# ScTaSiGeO8 (I-4m2): finding the biaxial strain in the (001) plane that gives the wanted volume per atom

I want to know at which biaxial strain in the (001) plane the volume per atom of ScTaSiGeO8 (I-4m2) reaches 10.843 Å³, within 0.020 Å³. I answer this with PET-MAD-S 1.6 calculations in UPET. The available runs cover 0, +0.8, +1.6 and +2.4 % and nothing in between.

At 0 % the result is 10.800 Å³. With the value too low, I used what is known from physics: stretching a crystal usually gives it more volume. That pointed me to +0.8 %, and the run gave 10.919 Å³. Neither 0 % nor +0.8 % gives a result within the tolerance, although these neighbouring settings bracket the target of 10.843 Å³. 0 % is the closer of the two, with 10.800 Å³. If the value changes linearly between them, the target lies at about +0.29 %.